The goal is to find the share of Zn replaced by Mg at which the lattice parameter b of Zn3CdO4 (Pm) comes to 3.3568 Å, give or take 0.0030 Å. The tool for this is PBEsol, run in SIESTA. Runs were possible at a fixed set of values, namely 0, 33.3, 66.7 and 100 %.

The first run, at 33.3 %, gives 3.3238 Å.

The value is too low. One run cannot tell us the direction, so we try 100 % next. The result is 3.3588 Å.

This result is close enough to the target of 3.3568 Å. The search is over after two runs.